The aim is to find the pressure at which the Drude plasma energy of WSi2 (I4/mmm) equals 2.78 eV to within 0.01 eV. Calculations were performed with PBEsol in GPAW. Within this data set, the setting takes the values 0, 4, 8, 12 and 16 GPa only.

Starting at 8 GPa, the calculation gives 2.90 eV. The result lies above the target. A second run at 4 GPa, needed to establish the direction, gives 2.84 eV. From a straight line through the previous two runs, the target is expected at about 0.0 GPa. The next run was therefore made at 0 GPa and gives 2.78 eV. The result agrees with the target of 2.78 eV within the tolerance, so no further runs were made.

The runs described above are listed below in the order in which they were performed.

```
pressure (GPa)	Drude plasma energy (eV)
8	2.90
4	2.84
0	2.78
```